The biaxial strain in the (001) plane needed for a chosen strain normal to the plane in GaAl3N4 (P-43m)

For GaAl3N4 (P-43m), which biaxial strain in the (001) plane brings the strain normal to the plane to 0.897 %, within 0.200 %? We calculate it with PET-OMat-S, using UPET. Any run has to use one of -1.6, -0.8, +0.8 and +1.6 %. Settings in between are not available.

At +1.6 % the result is −1.597 %. The current value is too low, and a crystal that is stretched in a plane usually gets thinner across it. So the next run uses −0.8 %. The result is 0.782 %. That lands within the tolerance around the target 0.897 %, and we stop.